Which of 13 crystals of space group Pm-3m has a transverse speed of sound of 1.838 km/s, within a tolerance of 0.080 km/s? To answer this, the transverse speed of sound is computed for each candidate in turn with PET-OMAD-S in UPET. For each candidate the volume per atom is known from prior calculations, as set out below.

| candidate | volume per atom (Å³) |
|---|---|
| Lu3ZrN4 | 12.4 |
| K4BrCl3 | 31.7 |
| Ca3SbN | 22.1 |
| Sn4As3P | 22.7 |
| Y3TiN4 | 13.1 |
| Na4H3F | 13.4 |
| NiIr3Si8 | 14.6 |
| K3AgCl4 | 27.2 |
| Zr3InN4 | 12.1 |
| Mg8SiGe3 | 21.3 |
| SrSn3Te4 | 32.5 |
| CaPb3Se4 | 27.8 |
| Lu3TiH8 | 9.2 |

Prior results for crystals of space group Pm-3m suggest that the transverse speed of sound is mostly lower where the volume per atom is larger, and the search makes use of this relation. The search begins with Ca3SbN, for which the calculation gives 3.737 km/s. Since the value exceeds the target, the search turns to a crystal with a larger volume per atom, namely SrSn3Te4 (32.5 Å³). The result is 1.871 km/s. Accordingly, this is the crystal sought, and no further candidates need to be examined.